Calculations with GLLB-SC, performed in GPAW 26.7.0, are used to find the biaxial strain in its plane that brings the minimum direct gap of WMoTeS3 (single layer) to 1.59 eV within 0.05 eV. The geometries were not relaxed in these calculations but had been optimized earlier with r2SCAN. Runs can be carried out at 0, +0.8, +1.6 and +3.2 % and at no other settings.

The first calculation, at 0 %, gives 1.95 eV. A value that was too high was obtained at the extreme setting used first, so that only one side of the range was left to be searched. The calculation with +1.6 % gave 1.71 eV.

The previous step went in the right direction but not far enough. The next calculation is therefore performed further on, at +3.2 %, and gives 1.46 eV. The results for +1.6 % and +3.2 %, two adjacent settings, lie on either side of 1.59 eV, and both lie outside the tolerance. +1.6 % gives the closest value, 1.71 eV. A linear estimate between the two results places the target at about +2.37 %.